The search covers 8 crystals of space group Cmmm and seeks a density of 3.981 g/cm³, within 0.200 g/cm³. The density of each candidate is calculated separately with PBE in Quantum ESPRESSO. The table below lists each candidate together with its mean atomic mass, which is known beforehand.

| candidate | mean atomic mass (u) |
|---|---|
| TaAlO4 | 45.32 |
| IrSO | 80.09 |
| MnMo | 75.44 |
| MoSi | 62.02 |
| FeCoF4 | 31.80 |
| Na5In3O4 | 43.62 |
| FeCoNi2 | 58.04 |
| TiTa | 114.41 |

For crystals of space group Cmmm, earlier results indicate that the mean atomic mass and the density mostly rise together: a higher mean atomic mass tends to accompany a higher density. The choice of candidates follows this.

The search starts with FeCoNi2, whose density comes out as 8.666 g/cm³.

This result is too high, so the next candidate has a lower mean atomic mass: Na5In3O4, with 43.62 u. It gives 4.069 g/cm³.

This crystal fulfils the condition, which concludes the search.